## Matching a required formation energy within crystals of space group I-42m

Candidates: 12 crystals of space group I-42m. The formation energy of each is calculated in turn with PBEsol in VASP 6.6.1 until one reaches -0.73 eV/atom within 0.10 eV/atom.

Volume per atom for each candidate, from earlier calculations:

| candidate | volume per atom (Å³) |
|---|---|
| B4AsP3 | 12.03 |
| LiInCd2Se4 | 27.06 |
| Cd4TeSeS2 | 27.82 |
| Zr4H3F | 13.49 |
| CdCu2GeTe4 | 28.01 |
| GaCd2AgTe4 | 32.02 |
| BaNbAl2O6 | 10.52 |
| TiAl2PbO6 | 9.99 |
| Ca2InAgSe4 | 30.80 |
| Cu2HgPbTe4 | 30.32 |
| KYSn2O6 | 12.79 |
| LaSc2BiO6 | 12.92 |

Among crystals of space group I-42m, volume per atom and formation energy mostly rise together in earlier results: a larger volume per atom goes with a higher formation energy. The search uses this.

Candidate 1: Cu2HgPbTe4. Result: -0.07 eV/atom. The last value is too high. Moving to a smaller volume per atom, the next candidate is LiInCd2Se4, with 27.06 Å³. It gives -0.70 eV/atom. This crystal satisfies the requirement, so no further candidates are checked. Total: two runs.